Calculations with PBEsol in Quantum ESPRESSO were used to find the biaxial strain in the (001) plane at which the bulk modulus of ZnSe (zinc blende) is 61.1 GPa, within 0.5 GPa. The setting can only take the values -2, -1, 0, +1 and +2 %.

Starting at 0 % gives 65.9 GPa. That is too high, and one run does not show which direction helps, so I ran +2 % as well: 61.2 GPa. This meets the target within the tolerance. Total: two runs.